The target is a density of 8.810 g/cm³ (within 0.004 g/cm³) for Ca2Au2Pb (P4/mbm). Calculations with MACE-MPA-0 in MACE locate the required strain along [110] under uniaxial stress. Within this study, simulations are restricted to -1, 0, +1 and +2 %.

The first run, at +2 %, gives 8.750 g/cm³.
The value so far is too low. Since stretching a crystal usually lowers its density, the next run uses +1 % and gives 8.780 g/cm³.
Next comes 0 %, the setting closest to the linear estimate of about 0.0 %. It gives 8.809 g/cm³.
Since this matches the target of 8.810 g/cm³ within the tolerance, no further runs are needed.